## Identification of a crystal of prescribed density among crystals that contain tellurium

A density of 3.4 g/cm³, to within 0.2 g/cm³, is sought among 14 crystals that contain tellurium. One candidate at a time is calculated with PET-OMAD-S in UPET 0.3.1. The following table gives the mean atomic mass, already known, for every candidate.

```
candidate     structure  mean atomic mass (u)
ZnHg4Te5             P1                150.57
Mg3CdTe2Se2          Pm                 74.81
CdPbTeS            Pmm2                119.82
Al2CdTe2Se2          P1                 82.79
Ba4Te3Se          Pm-3m                126.39
Zn3Cd2Te3Se2        R3m                 96.17
AlInTe2          I4/mcm                 99.25
SnPbTeSe         P2_1/m                133.12
VSbTe4           Pmn2_1                113.85
Mg4TeSe3            R3m                 57.72
Pb5TeSe2S2         Amm2                138.57
Pb5TeSe2S2         I4mm                138.57
BiSbTe4            C2/m                140.19
Zn3HgTe4           P3m1                113.39
```

Earlier results for crystals that contain tellurium show that a higher mean atomic mass mostly goes with a higher density. This is used to guide the choice of candidates.

A first calculation is made for BiSbTe4, giving 7.4 g/cm³.

Too high a value calls for a lower mean atomic mass, and Mg4TeSe3, with 57.72 u, is calculated next, yielding 3.4 g/cm³.

The crystal looked for is thus identified, its result matching the target of 3.4 g/cm³.